The aim is to find the pressure at which the Fermi velocity of LiCd2Ge (F-43m) reaches 9.315 ×10⁵ m/s, within 0.020 ×10⁵ m/s, using PBEsol calculations in Elk 10.4.9. Before these calculations, all structures were relaxed with r2SCAN. For now, the runs are limited to the settings 0, 1.5, 3 and 4.5 GPa.

The first run, at 0 GPa, gives 8.964 ×10⁵ m/s.

Too low at the extreme setting means the remaining settings are all on one side. The next run uses 1.5 GPa and returns 9.102 ×10⁵ m/s.

Next, 4.5 GPa is chosen as the setting nearest to 3.8 GPa, where a straight line through the last two runs meets the target. It gives 9.313 ×10⁵ m/s.

Being within the tolerance, this result concludes the search.

Listed here, in the order they were made, are all the runs covered in this report.

| pressure (GPa) | mean Fermi velocity (×10⁵ m/s) |
|---|---|
| 0 | 8.964 |
| 1.5 | 9.102 |
| 4.5 | 9.313 |